For Ge3N4 (I-43d), a mean nearest-neighbour distance of 1.88 Å is wanted, with a tolerance of 0.01 Å. The share of Ge replaced by Si is changed from run to run, and the mean nearest-neighbour distance is calculated each time with MACE-MPA-0 in MACE 0.3.16. Runs are restricted to a fixed set of settings, namely 0, 33.3, 50, 83.3 and 100 %.

First, the calculation is run at 100 %, giving 1.75 Å. The first run was made at an end of the range, and the value obtained was too low. Only the settings on one side therefore remain, so 83.3 % is tried next. It gives 1.76 Å. Moving in the same direction as before, the next run is made at 50 %. This is done because the last step went the right way but not far enough. It gives 1.78 Å. The direction of the last step was correct, but a larger change is needed. The calculation is therefore repeated at 0 %, and 1.87 Å is found. The required accuracy has been reached, and the search is finished with four runs.